# Finding the biaxial strain in the (11-20) plane that gives MgO (P6_3/mmc) the minimum optical phonon frequency I want

The question is at which biaxial strain in the (11-20) plane the minimum optical phonon frequency of MgO (P6_3/mmc) reaches 256.44 cm⁻¹, within 0.40 cm⁻¹, and rigid-ion Morse calculations in LAMMPS are used to find it. Runs are only possible at -2.4, -1.6, -0.8 and 0 %, so the answer has to come from one of those settings.

Starting at 0 %, the calculation yields 258.60 cm⁻¹.

The first run used the setting at the very end of the range, and its result was too high, so the search continued with the settings on the only side left, beginning with -1.6 %. It gave 253.72 cm⁻¹.

Drawing a straight line through the two most recent points puts the target near -0.71 %, so the next run is at -0.8 %, the closest setting available, and it yields 256.41 cm⁻¹.

The result is within the tolerance, which ends the search after three runs.